The task was to identify, among 9 crystals that contain rhenium, a crystal with a Fermi velocity of 2.41 ×10⁵ m/s ± 0.10 ×10⁵ m/s. I calculated candidates one by one using PBE in GPAW 26.7.0. The table below gives the mean nearest-neighbour distance of each candidate, taken from earlier calculations.

```
candidate          mean nearest-neighbour distance (Å)
ReMoP2 (P-3m1)                                  2.4466
MgReAs2 (R3m)                                   2.4403
ReMo (CsCl type)                                2.7130
PtRe (Pmma)                                     2.7114
TaNbRe2 (P2/m)                                  2.7518
InAgPdRe (F-43m)                                2.8226
Ti2RuRe (Heusler)                               2.6843
RuRe (CsCl type)                                2.6700
TiRe (Cmmm)                                     2.6583
```

I guide the choice by a trend seen in earlier results for crystals that contain rhenium: those with a larger mean nearest-neighbour distance mostly have a higher Fermi velocity.

My first calculation was for TiRe. It gave 4.46 ×10⁵ m/s.

The result is above the target. Next came MgReAs2, with a smaller mean nearest-neighbour distance of 2.4403 Å, which gave 2.47 ×10⁵ m/s.

With this result inside the tolerance, I have found the crystal, after two runs.